Which of 12 crystals that contain lithium has a shear modulus of 40.11 GPa, within 2.00 GPa? I calculate the shear modulus with SevenNet-0+D3(BJ) in SevenNet, one candidate at a time. I start from the formation energy of each candidate, known from earlier calculations:

| candidate | structure | formation energy (eV/atom) |
|---|---|---|
| LiNbO3 | R3c | -2.548 |
| Li6LaYAs4 | P2/m | -1.072 |
| Li3PSe2S2 | Fmm2 | -0.892 |
| LiBiO3 | R-3 | -1.313 |
| Li2AlGaO4 | C222_1 | -2.464 |
| NaLi3Ta2Nb2O12 | Cm | -2.464 |
| LiAgAu2Cl8 | P-1 | -0.711 |
| NaLiTa2O6 | R3 | -2.747 |
| LiLa4GaO8 | C2/m | -3.122 |
| Li3Cl2F | I4/mmm | -2.257 |
| LiInBr4 | Cmmm | -1.283 |
| Li2HgGeO4 | C222_1 | -1.616 |

Among crystals that contain lithium, a higher formation energy mostly goes with a lower shear modulus, as earlier results show. This tells me which candidate to try.

The first candidate is Li6LaYAs4. Its shear modulus comes out as 33.46 GPa. Too low, so the next candidate should have a lower formation energy. I pick LiBiO3, with -1.313 eV/atom, which gives 24.18 GPa. The result for LiBiO3 moved away from the target, against the rule of thumb, so the formation energy is not all that counts. I carry on with the search. To bring the value up, I go to a crystal with a lower formation energy: Li2HgGeO4 (-1.616 eV/atom). It gives 21.83 GPa. The rule of thumb fails for Li2HgGeO4: its result lies further from the target. So the formation energy is only part of the picture, and I keep searching. Since the value is too low, I choose a crystal with a lower formation energy, namely Li3Cl2F at -2.257 eV/atom. Its result is 24.22 GPa. That is too low, so I turn to a crystal with a lower formation energy: NaLiTa2O6, whose formation energy is -2.747 eV/atom. It gives 70.50 GPa. The result lies above the target. Next I take Li2AlGaO4, with a higher formation energy of -2.464 eV/atom, and obtain 39.32 GPa. This candidate is the one I wanted, found after six runs.